At which biaxial strain in the (100) plane does the volume per atom of P2Te3 (Pnma) come to 25.4 Å³, within 0.1 Å³? Calculations with PBE+D3(BJ) in VASP answer this. Runs are available only at the following settings: -3, -2, -1 and 0 %.

A first run at 0 % yields 25.7 Å³. At this point the value is too high. We know that stretching a crystal usually gives it more volume. Following that, the next choice is -2 %, and the result is 25.1 Å³. Drawing a straight line through the last two results puts the target near -1.0 %. The closest setting on offer is -1 %, and it gives 25.4 Å³. This is close enough to 25.4 Å³, so no further runs are needed.